**Finding a crystal with a chosen band gap among crystals of four elements**

Among 11 crystals of four elements, we look for one whose band gap comes to 2.84 eV, allowing 0.20 eV either way. We calculate the band gap with optB88-vdW in VASP, one crystal at a time. The atomic positions and cell shapes come from an earlier relaxation with HSE06.

The table below lists the mean atomic mass of each candidate, which is already known:

```
candidate,structure,mean atomic mass (u)
Al4CoAs4Se,R3m,54.55
Mg2CdHg2Te5,C222_1,120.02
CdCu2SiTe4,I-42m,97.25
Ca2GaAgSe4,I-42m,71.70
La2ScAlO6,C2/m,44.58
MgAl4As4Se,R3m,51.09
ScAlIn2O6,C2/m,39.76
Lu3Si5N9O,Pbcm,44.86
ZnAl4As4Se,R3m,55.20
Y2ScAlO6,C2/m,34.57
CaAl4As4Se,R3m,52.67
```

Earlier calculations on crystals of four elements show a trend that guides our choice: crystals of this kind with a higher mean atomic mass mostly have a smaller band gap.

First we take La2ScAlO6, for which the band gap is 4.11 eV.

Since the value exceeds the target, the next candidate should have a higher mean atomic mass. The calculation for Ca2GaAgSe4, whose mean atomic mass is 71.70 u, gives 1.24 eV.

Joining the last two results with a straight line points to a mean atomic mass near 56.58 u. We choose ZnAl4As4Se, whose mean atomic mass of 55.20 u is closest, and get 1.52 eV.

Too low, so next comes Lu3Si5N9O with a lower mean atomic mass of 44.86 u, giving 2.75 eV.

This falls within the tolerance, so the search is complete after four runs, and this crystal is our answer.